# Adjustment of biaxial strain in the (0001) plane to reach a set strain normal to the plane for Ti4ZnSnN2 (P-6m2)

For Ti4ZnSnN2 (P-6m2), the biaxial strain in the (0001) plane giving a strain normal to the plane of −0.8 %, to within 0.1 %, was sought through a series of calculations with LDA in GPAW. Only the settings -1, -0.5, +0.5 and +1 % were open to calculation.

At +0.5 %, the starting point, the result was −0.4 %. +1 % was tried next and gave −0.8 %. It had been chosen because the value was too high and because a crystal that is stretched in a plane usually gets thinner across it. This was within the tolerance, and the search ended.